A crystal with a chosen transverse speed of sound among crystals that contain cadmium

Which of 13 crystals that contain cadmium has a transverse speed of sound of 1.81 km/s, within 0.03 km/s? Runs with Stillinger-Weber in LAMMPS test one candidate at a time. The mean nearest-neighbour distance of every candidate is known from earlier calculations:

| candidate | mean nearest-neighbour distance (Å) |
|---|---|
| ZnCd3Hg4Te8 (Cm) | 2.7580 |
| Zn3CdTe3Se (Pmm2) | 2.5747 |
| ZnCd2HgS4 (Cm) | 2.4312 |
| Zn2CdTe3 (P3m1) | 2.6627 |
| Zn2Cd2Te2SeS (Amm2) | 2.5240 |
| Cd8Te4Se3S (P3m1) | 2.6407 |
| ZnCd3HgTe4Se (C222) | 2.6849 |
| CdHg3SeS3 (Amm2) | 2.5419 |
| Cd2HgTeSeS (C2) | 2.6158 |
| Cd4Hg4SeS7 (Pm) | 2.5348 |
| Zn4CdTeS4 (R3m) | 2.3981 |
| ZnCdHgTe3 (Imm2) | 2.7275 |
| Cd3TeSeS (Pmm2) | 2.5986 |

Guide for the search: in earlier results for crystals that contain cadmium, the transverse speed of sound is mostly lower where the mean nearest-neighbour distance is larger. Start with Zn2Cd2Te2SeS. The run gives 2.22 km/s. The last result is too high, so the search moves to a larger mean nearest-neighbour distance. Zn2CdTe3 (2.6627 Å) gives 1.89 km/s. A straight line through the last two results puts the target at a mean nearest-neighbour distance of about 2.6963 Å. Closest among those left is ZnCd3HgTe4Se (2.6849 Å), which gives 1.80 km/s. The result is within the tolerance. This crystal is the answer. The search took three runs.